Which share of C replaced by P gives TaSiC2 (P3m1) a lattice parameter a of 3.2776 Å, to within 0.0040 Å? PBEsol runs in VASP 6.6.1 settle this. The accessible settings are limited to 0, 5.56, 12.5 and 25 %.

The first run, at 0 %, gives 3.1952 Å. The value from the first run, taken at an end of the range, is too low. This leaves the settings on one side only, and 5.56 % comes next, giving 3.2151 Å. The last two runs give a linear estimate of about 23.0 %. At 25 %, the nearest available setting, the result is 3.2749 Å. That is within the tolerance. The search stops here, after three runs.